The question for PbTiO3 (P4mm) is at which biaxial strain in the (110) plane its band gap reaches 1.545 eV, within 0.004 eV. We answer it with LDA calculations in CP2K. The available settings are -1.6, -0.8, 0, +0.8 and +1.6 %, and any answer must come from this list.

The first run, at 0 %, gives 1.524 eV. The result falls short of the target, but one run alone cannot show which way to move. We therefore ran -0.8 %, which gives 1.501 eV. Taking a straight line through the last two runs, we expect the target near +0.73 %. The run at +0.8 %, the nearest setting available, gives 1.545 eV. That result falls inside the tolerance, and the search ends after three runs.